The question here is which of 11 crystals of three elements has a maximum zone-centre phonon frequency without LO shift of 296.09 cm⁻¹, within 30.00 cm⁻¹. The maximum zone-centre phonon frequency without LO shift was calculated with WC in SIESTA, for one candidate at a time. Earlier calculations give the mean nearest-neighbour distance of every candidate. These values are collected in the table below.

| candidate | mean nearest-neighbour distance (Å) |
|---|---|
| MoSO (P4/nmm) | 2.249 |
| Li2P2C (I4/mmm) | 2.043 |
| YZn3C2 (P6/mmm) | 2.351 |
| TiCoBi (half-Heusler) | 2.585 |
| Ga4SbAs3 (Amm2) | 2.491 |
| ZnSiTe3 (R3c) | 2.700 |
| MgSnN2 (P3m1) | 2.066 |
| GaInAs2 (R3m) | 2.520 |
| AgBiS2 (R-3m) | 2.748 |
| Li4AsH (I4_1/a) | 1.969 |
| TiCuO2 (R-3m) | 1.910 |

Earlier results for crystals of three elements show that those with a larger mean nearest-neighbour distance mostly have a lower maximum zone-centre phonon frequency without LO shift. We use this to guide the choice of candidates.

We started with AgBiS2, which gives 255.66 cm⁻¹.

The value lies below the target. A crystal with a smaller mean nearest-neighbour distance is therefore next: ZnSiTe3, whose mean nearest-neighbour distance is 2.700 Å. It gives 283.73 cm⁻¹.

The search is complete: this is the crystal being looked for.